At which strain along [0001] under uniaxial stress does the mean nearest-neighbour distance of BaTiNi2Sb2 (R3m) come to 2.559 Å, within 0.001 Å? We settle this by calculations with PBEsol in VASP. Calculations are available only at the following settings: -2, -1, 0, +1 and +2 %.

At 0 %, the first run gives 2.553 Å.

With the result too low, we can rely on a simple physical fact: stretching a crystal usually moves its atoms apart. The setting that this suggests next is +1 %, and it gives 2.559 Å. That is close enough to the target of 2.559 Å, and the search stops.